The question is at which share of Nb replaced by Sn the lattice parameter a of NbC (rock salt) reaches 4.5666 Å, within 0.0030 Å. We answer it with SevenNet-0 calculations in SevenNet. The available runs are at 0, 6.25, 12.5 and 25 % only.

Starting from 6.25 %, we obtain 4.5182 Å. That is too low. One run does not tell us which way to go, so we try 12.5 % next and get 4.5342 Å. From the last two runs, a straight line gives about 25.2 %. Closest available is 25 %, which gives 4.5650 Å. This is close enough to 4.5666 Å, within the tolerance. The search ends after three runs.